Finding the biaxial strain in the (001) plane that gives Al4Bi2O9 (Pbam) a chosen density

We want the density of Al4Bi2O9 (Pbam) to come to 6.124 g/cm³, give or take 0.010 g/cm³, by changing the biaxial strain in the (001) plane. Each run is a calculation with PBEsol in VASP. Only the following settings are available for runs: -1, 0, +1 and +2 %.

A first calculation at -1 % yields 6.307 g/cm³. Because stretching a crystal usually lowers its density, a result that is too high points toward +1 %. Running at +1 %, we obtain 6.123 g/cm³. We can stop here: at +1 % the value is 6.123 g/cm³, close enough to the target of 6.124 g/cm³. Between the runs, interpolation puts the exact target of 6.124 g/cm³ at about +0.99 %.